Target: a mean nearest-neighbour distance of 2.571 Å, within 0.020 Å. Candidates: 10 crystals of three elements. Method: PBE in VASP 6.6.1, one candidate per run. Known beforehand for all candidates is the mean atomic mass, given here:

```
candidate         mean atomic mass (u)
Sc5Al3N8 (Pm)                    26.11
Al2CuRu (Cmme)                   54.64
NaFeF3 (Cmcm)                    27.17
SiBC (P-6m2)                     16.97
Ta3Al3Ru2 (Pmm2)                103.24
Pd4Te5S3 (R3)                    96.66
SiGe4Sn3 (Cm)                    84.34
Mg2Ni3B (R-3m)                   39.25
Hg3SI (Pm-3m)                   152.15
IrRu3Si4 (Pm)                    75.97
```

Previous results on crystals of three elements indicate that the mean nearest-neighbour distance is mostly larger when the mean atomic mass is higher. This trend directs the search. For SiBC, the first candidate, the mean nearest-neighbour distance is 1.951 Å. Too low. A crystal with a higher mean atomic mass is chosen, Ta3Al3Ru2 (103.24 u), and gives 2.670 Å. A straight line through the last two results puts the target at a mean atomic mass of about 91.36 u. Of the remaining candidates, Pd4Te5S3 comes nearest (96.66 u) and gives 2.571 Å. The search ends with this crystal.